To find the pressure at which SnPb3 (P3m1) has a mean nearest-neighbour distance of 2.865 Å (within 0.002 Å), I ran a series of LDA calculations in GPAW. Calculations can only be run at the following settings: 0, 0.5, 1 and 1.5 GPa.

At 0 GPa, the calculation gives 2.891 Å.

At this point the result is too high. It is known that pressure usually brings the atoms closer together, so the search moves to 1 GPa. This gives 2.866 Å. The result is within the tolerance, which ends the search after two runs.